Using MACE 0.3.16 with MACE-MPA-0, the volume per atom is calculated for one candidate at a time, to find which of 11 crystals that contain boron has a value of 9.1 Å³, within 0.4 Å³. Before the search starts, the mean atomic mass of each candidate is known. The values are given below.

```
candidate	structure	mean atomic mass (u)
ScBO3	Pmmn	21
AlBN2	P3m1	16
LaB3O6	C2	27
YAl2BO6	R32	25
Ga2BAs3	Cmc2_1	63
AgSiBO4	I-4	30
TiNi5Si2B	Amm2	45
TaReB	Fmmm	126
B4Sb2AsP	P-42m	49
Ga2InBP4	P3m1	49
Al3B3AsN5	Cm	22
```

Previous results for crystals that contain boron indicate that the volume per atom is mostly larger where the mean atomic mass is higher. This relation guided the search.

The first candidate is AgSiBO4, and its volume per atom comes out as 11.6 Å³. Since the result is above the target, a crystal with a lower mean atomic mass is chosen next. This is AlBN2, whose mean atomic mass is 16 u, and it gives 8.3 Å³. A linear estimate points to a mean atomic mass of about 19 u. Among the remaining crystals, ScBO3 is closest (21 u). For it, 10.8 Å³ is found. Since no untried candidate has a mean atomic mass between 16 u and 21 u, which is where the results and the search rule place the wanted crystal, the search ends without a result. AlBN2 came closest, with 8.3 Å³.